# Searching crystals of space group P4/mmm for a chosen maximum zone-centre phonon frequency without LO shift

We search 14 crystals of space group P4/mmm for one with a maximum zone-centre phonon frequency without LO shift of 813.12 cm⁻¹, within 20.00 cm⁻¹. One candidate at a time is calculated with SevenNet-0 in SevenNet 0.13.0.

The table below lists the mean atomic mass of each candidate, which is already known.

```json
[
  {"candidate": "Ga2Pt8Te", "mean atomic mass (u)": 166},
  {"candidate": "CaCuSe2", "mean atomic mass (u)": 65},
  {"candidate": "Mn6GeSnC2", "mean atomic mass (u)": 54},
  {"candidate": "NiRuGe2", "mean atomic mass (u)": 76},
  {"candidate": "Ni2Cu2N", "mean atomic mass (u)": 52},
  {"candidate": "Y2NiSnO6", "mean atomic mass (u)": 45},
  {"candidate": "BaSnSO2", "mean atomic mass (u)": 64},
  {"candidate": "Ni2Ru3", "mean atomic mass (u)": 84},
  {"candidate": "YGaN2", "mean atomic mass (u)": 47},
  {"candidate": "Sc2SnPbO6", "mean atomic mass (u)": 51},
  {"candidate": "Sr2ScBiO6", "mean atomic mass (u)": 53},
  {"candidate": "Ba2ZrRuO6", "mean atomic mass (u)": 56},
  {"candidate": "CoWSi4", "mean atomic mass (u)": 59},
  {"candidate": "ZrHfCO", "mean atomic mass (u)": 74}
]
```

Earlier results for crystals of space group P4/mmm show that those with a higher mean atomic mass mostly have a lower maximum zone-centre phonon frequency without LO shift. This rule guides the choice of the next candidate.

First, BaSnSO2 is calculated. The result is a maximum zone-centre phonon frequency without LO shift of 431.49 cm⁻¹. The result is below the target. The next choice is a crystal with a lower mean atomic mass: Y2NiSnO6, at 45 u. It gives 823.84 cm⁻¹. The result lies within the tolerance around the target, which makes this crystal the answer to the search.